The pressure is varied until the density of Li3Sb (Fm-3m) lies within 0.020 g/cm³ of 3.670 g/cm³. The density is obtained with r2SCAN in VASP. Only the settings 0, 1.5, 3 and 4.5 GPa are available for calculation.

The first run, at 0 GPa, gives 3.398 g/cm³. The last result was too low. The relevant physical fact is that pressure raises the density. Accordingly, 1.5 GPa was chosen next. This run gave 3.530 g/cm³. Drawing a straight line through the last two runs gives about 3.1 GPa. At 3 GPa, the nearest available setting, the result is 3.667 g/cm³. This is within the tolerance. The search is complete.